I search 11 point defects in crystals that contain indium for a maximum gap near the Fermi level of 0.96 eV, within 0.10 eV. Each candidate gets its own r2SCAN calculation in the unnamed plane-wave code.

From earlier calculations, the candidates have the following values of distance to the site's neighbours.

| candidate | crystal structure | defect | mean distance to neighbours (Å) |
|---|---|---|---|
| AlGaIn2O6 | P-6m2 | Zn-doped, cell of 30 atoms | 2.1071 |
| InAg2BSe4 | I-4 | Ga-doped, cell of 32 atoms | 2.4450 |
| Mg2InAgTe4 | I-42m | Ga-doped, cell of 32 atoms | 2.6517 |
| GaInCuAgSe4 | I-4 | Hg-doped, cell of 32 atoms | 2.6650 |
| In6As5P | P3m1 | Ga-doped, cell of 48 atoms | 2.4783 |
| In2S3 | R-3c | Si-doped, cell of 30 atoms | 2.4327 |
| NbInO4 | P2/c | S-doped, cell of 24 atoms | 2.3896 |
| GaInP2 | P-4m2 | Si-doped, cell of 32 atoms | 2.2950 |
| Sc3Zn2InO8 | Cm | Zr-doped, cell of 28 atoms | 2.0295 |
| In2Ge2O7 | Fd-3m | B-doped, cell of 44 atoms | 2.1152 |
| Ga3In4AsP6 | Cm | Se-doped, cell of 28 atoms | 2.6531 |

For point defects in crystals that contain indium, earlier results show the maximum gap near the Fermi level mostly falling as the distance to the site's neighbours rises. I use this to pick the next candidate. For Si-doped GaInP2, the first candidate, the maximum gap near the Fermi level comes out at 1.41 eV. That is too high, so I take a crystal with a larger distance to the site's neighbours next: S-doped NbInO4, whose distance to the site's neighbours is 2.3896 Å. It gives 2.94 eV. With S-doped NbInO4, the result gets worse instead of better, so the distance to the site's neighbours does not settle everything. Since the result lies above the target, I pick Hg-doped GaInCuAgSe4, whose distance to the site's neighbours is larger at 2.6650 Å. It gives 0.35 eV. A linear estimate places the target at a distance to the site's neighbours near 2.6001 Å. Among the remaining crystals, Ga-doped Mg2InAgTe4 with 2.6517 Å is closest. It gives 1.65 eV. Too high, so I move to a larger distance to the site's neighbours. Se-doped Ga3In4AsP6 has 2.6531 Å and comes out at 1.04 eV. This meets the target 0.96 eV within the tolerance, and the search ends with this crystal.